Which of the films that contain silicon has the required electron affinity

This search covers 10 films that contain silicon. The goal is an electron affinity of 3.6 eV within 0.1 eV, and candidates are calculated one after another using PBEsol in Quantum ESPRESSO. Structural relaxation was done separately, with PBE, ahead of the calculations reported here. The table below lists the band gap of each candidate, taken from earlier calculations.

```
candidate       crystal structure                    film  band gap (eV)
Si3N4(0001)                P6_3/m                   7.3 Å            1.9
GeSiC2(110)                 I-42d        11.1 Å, H-capped            1.9
MgSiAs2(010)               Pna2_1                  12.6 Å            1.3
SiGeO4(010)                  Cmmm                  15.5 Å            2.0
MgSiO3(10-11)                 R-3                   7.9 Å            3.2
MgSiN2(110)                 I-42d                   9.8 Å            2.6
SiSnSeO3(100)                   –  9 Å, Se at the surface            0.5
SiC(110)              zinc blende        10.8 Å, H-capped            1.7
Si2Ge3O10(001)                  –  7 Å, Si at the surface            0.6
HfSiO4(001)                P2_1/c                  10.0 Å            3.3
```

We rely on a trend seen earlier for films that contain silicon: where the band gap is larger, the electron affinity is mostly smaller. This helps decide which candidate comes next.

First up is MgSiO3(10-11), with a calculated electron affinity of 2.4 eV.

To bring the value up toward the target, we try a smaller band gap. MgSiN2(110), at 2.6 eV, gives 2.8 eV.

According to a straight line through the two most recent results, the target corresponds to a band gap of about 1.4 eV. The candidate closest to this value is MgSiAs2(010), with 1.3 eV, and it produces 4.0 eV.

The last two results, joined by a straight line, indicate a band gap of about 1.7 eV. The next candidate is therefore SiC(110), whose band gap of 1.7 eV is closest, and the calculation gives 3.4 eV.

After four runs, the search stops here without a match. To meet the target of 3.6 eV, the band gap would need to lie between 1.3 eV and 1.7 eV, and no untried candidate has a value in that window. The nearest we came was SiC(110), with 3.4 eV.